## Finding the biaxial strain in the (100) plane that gives AlGa5As2P4 (Cm) a target volume per atom

The goal is a volume per atom of 20.81 Å³, within 0.07 Å³, for AlGa5As2P4 (Cm), and the setting we vary is the biaxial strain in the (100) plane. All runs use PET-OMat-S+D3(BJ) in UPET. Because runs can only be done at -4.5, -3, -1.5 and 0 %, the question has to be settled at one of these settings.

The search begins at 0 %, where the value is 21.03 Å³. Our current value is too high. Physics points the way here: stretching a crystal usually gives it more volume. Following that, we moved to −3 % and obtained 20.33 Å³. From a straight line through the previous two points, the target should lie at roughly −0.9 %. Running at the nearest setting, −1.5 %, gives 20.69 Å³. We have to stop here without a match. The settings −1.5 % and 0 % sit next to each other, and their results bracket the target of 20.81 Å³, but both miss it by more than the tolerance allows. The better one is −1.5 %, at 20.69 Å³, and a straight line between them crosses the target near −1.0 %.